**Screening crystals of four elements for a target refractive index**

Objective: one of 13 crystals of four elements with a refractive index of 1.704, to within 0.040. Method: PBE+D3(BJ) in VASP, one candidate per run. For each candidate, the minimum direct gap is available from earlier calculations and is given in the table below.

```
candidate   structure  minimum direct gap (eV)
LuScBr2O2        P4mm                    3.821
Cs2CaH2Cl2     P4/mmm                    3.849
Rb2CaH2Cl2     P4/mmm                    3.689
Bi2IBrO2         P4mm                    2.007
NbAlBr2N2          Pm                    1.955
MgCdH4O4         C2/m                    2.959
InSbI3Cl3          P3                    2.031
Bi2BrClO2        Imma                    2.621
ZnCdI2Br2        Pmm2                    2.049
BiSbI3Cl3          P3                    2.184
LiNbSe2O7        Cmcm                    2.494
MgCdI2Br2        Pmm2                    2.396
Na2CaH2Cl2     P4/mmm                    2.638
```

For crystals of four elements, a lower refractive index is mostly found together with a larger minimum direct gap, according to earlier results. Candidates are chosen accordingly.

1. Initial candidate: NbAlBr2N2, with 2.587.
2. Since the result is too high, the next candidate has a larger minimum direct gap. Rb2CaH2Cl2, with 3.689 eV, gives 1.589.
3. The result is too low. Next is a crystal with a smaller minimum direct gap: MgCdH4O4, with 2.959 eV. It gives 1.764.

We find no crystal that meets the criterion. The expected minimum direct gap lies between 2.959 eV and 3.689 eV, as inferred from the computed values and the rule used to select candidates. None of the candidates not yet computed has a minimum direct gap in that range. The closest computed value, 1.764, belongs to MgCdH4O4.